# The lattice parameter c of crystals of space group R3c and the search for a target value

Which of 12 crystals of space group R3c has a lattice parameter c of 13.8423 Å, within 0.2000 Å? To answer this, candidates are calculated one after another with SevenNet-0+D3(BJ) in SevenNet. The mean atomic mass is already known for each candidate and is listed in the table below.

```
candidate  mean atomic mass (u)
LuAlO3                       50
ZrCdO3                       50
MgTiO3                       24
MgZrO3                       33
MgSiO3                       20
NaNbS3                       42
NaTaS3                       60
ScAlO3                       24
LiNbS3                       39
AlGaO3                       29
NaSbS3                       48
LiNbO3                       30
```

The choice was guided by earlier results for crystals of space group R3c, among which those with a higher mean atomic mass mostly also have a larger lattice parameter c.

NaSbS3 is calculated first, with a result of 16.6721 Å.

The value lies above the target. The next candidate, AlGaO3, has a lower mean atomic mass of 29 u and gives 13.2568 Å.

From a straight line through the last two results, the target should lie at a mean atomic mass of about 32 u. MgZrO3, at 33 u, is the nearest of those left and gives 14.3225 Å.

A linear estimate from the last two results points to a mean atomic mass of about 31 u. The closest remaining candidate is LiNbO3, with 30 u, which gives 13.9991 Å.

The search stopped here, since this crystal gives the required value within the tolerance.